Searching crystals that contain silicon for a target volume per atom

We search 17 crystals that contain silicon for a volume per atom of 14.67 Å³, with a tolerance of 0.50 Å³. Candidates are calculated one by one using r2SCAN in the unnamed plane-wave code.

The mean atomic mass needs no new calculation. Its values for all candidates are:

| candidate | structure | mean atomic mass (u) |
|---|---|---|
| CaCo2Si2 | I4/mmm | 42.8 |
| LaNiSi | I4_1md | 75.2 |
| TiSi2GeSn2C2 | P3m1 | 54.8 |
| RuSi2 | fluorite | 52.4 |
| SiGe2PbO8 | Pmmm | 42.4 |
| TiSiC2 | R3m | 25.0 |
| CaCo2Si4O12 | C2 | 24.3 |
| SiPb3Se | P3m1 | 145.7 |
| TiNi4SiO8 | F-43m | 31.3 |
| VSi2 | Cmcm | 35.7 |
| Mg2SiSnN4 | Pc | 31.4 |
| SiSn2PbO8 | P2 | 50.1 |
| Si2Ge3Sn | Imm2 | 65.5 |
| Si3GeSn | R3m | 55.1 |
| Al2SiO5 | P-1 | 20.3 |
| Mg2SiGeSe6 | R3 | 62.3 |
| SiGeSn2O8 | I-4m2 | 38.8 |

Earlier results for crystals that contain silicon show that those with a higher mean atomic mass mostly have a larger volume per atom. This guides the choice of the next candidate.

First we calculate LaNiSi: the volume per atom is 20.43 Å³. This is too high, so the next candidate has a lower mean atomic mass: SiSn2PbO8, with 50.1 u. It gives 11.14 Å³. The last two results, joined by a straight line, point to a mean atomic mass near 59.6 u. Running Mg2SiGeSe6, whose mean atomic mass of 62.3 u is the nearest among those left, gives 21.89 Å³. A straight line through the last two results puts the target at a mean atomic mass of about 54.1 u. Of those left, TiSi2GeSn2C2 comes nearest (54.8 u), and it gives 18.66 Å³. We need a lower value and therefore a lower mean atomic mass. The next candidate, RuSi2 (52.4 u), yields 14.91 Å³. This is the crystal the search was looking for.